**Finding a crystal with a set estimated Vickers hardness among crystals that contain silicon**

Among 9 crystals that contain silicon, the aim was an estimated Vickers hardness of 11.10 GPa to within 0.30 GPa. Each candidate was calculated in turn with PET-OMAD-S in UPET. Each candidate's bulk modulus, taken from earlier calculations, is given in the table.

```
candidate  structure  bulk modulus (GPa)
Si7Ge8Sn       P-4m2               71.68
Si10Ge5Sn         P1               76.34
Si5GeC2        P-42m              126.77
Si8SnC3           Cm              124.39
Si3GeSnC3         C2              146.44
SiGe           P-3m1               76.12
Si3Ge3N8        R-3m              268.15
SiGe9Sn2          Cm               59.05
Si4Ge4SnC       Imm2               84.55
```

In earlier results for crystals that contain silicon, the estimated Vickers hardness was mostly higher when the bulk modulus was higher. The candidates were chosen with this in mind.

For the first candidate, Si4Ge4SnC, the estimated Vickers hardness came out as 6.84 GPa.

This was too low, so the next candidate had a higher bulk modulus: Si5GeC2, at 126.77 GPa. It gave 10.32 GPa.

The linear estimate pointed to a bulk modulus of about 136.23 GPa. Among the remaining candidates, Si3GeSnC3 was nearest with 146.44 GPa, and it gave 14.57 GPa.

The results from three runs and the search rule narrowed the bulk modulus of the wanted crystal to between 126.77 GPa and 146.44 GPa. No untried candidate fell inside those bounds, so the search ended without a find. The closest value obtained was 10.32 GPa, for Si5GeC2.